Search over 12 crystals of space group R3m for a minimum direct gap of 0.291 eV, within 0.050 eV. Method: HSE06. Program: VASP 6.6.1. One candidate per run. The calculations use structures relaxed beforehand with PBE+D3(BJ). The table lists the mean atomic mass of all candidates, known beforehand.

```json
[
  {"candidate": "ScSbTe2S", "mean atomic mass (u)": 91},
  {"candidate": "Mg2AsBr", "mean atomic mass (u)": 51},
  {"candidate": "BiAsTe2S", "mean atomic mass (u)": 114},
  {"candidate": "InSbSe3", "mean atomic mass (u)": 95},
  {"candidate": "BiSb3Te6", "mean atomic mass (u)": 134},
  {"candidate": "InTe", "mean atomic mass (u)": 121},
  {"candidate": "BiSbTe3", "mean atomic mass (u)": 143},
  {"candidate": "Mg2AsI", "mean atomic mass (u)": 63},
  {"candidate": "Zn2PBr", "mean atomic mass (u)": 60},
  {"candidate": "TaNbMo2O11", "mean atomic mass (u)": 43},
  {"candidate": "Mg2AsCl", "mean atomic mass (u)": 40},
  {"candidate": "Bi4Te3S3", "mean atomic mass (u)": 131}
]
```

For crystals of space group R3m, earlier results indicate that the minimum direct gap is mostly smaller where the mean atomic mass is higher. The search uses this to decide which candidate to try.

Starting with Mg2AsCl gives a minimum direct gap of 0.680 eV. Too high, so the search moves to a higher mean atomic mass. Zn2PBr has 60 u and gives 0.808 eV. The rule of thumb fails for Zn2PBr. Its result lies further from the target. Other things than the mean atomic mass matter too. Search continues. Since we're above the target, we try ScSbTe2S, with its higher mean atomic mass of 91 u. It gives 1.520 eV. ScSbTe2S goes against the rule of thumb. Its result is further from the target. The mean atomic mass alone does not decide. The search continues. With the last result too high, BiSbTe3 is chosen next for its higher mean atomic mass of 143 u. Its calculation gives 0.332 eV. This is the crystal searched for. The search ends.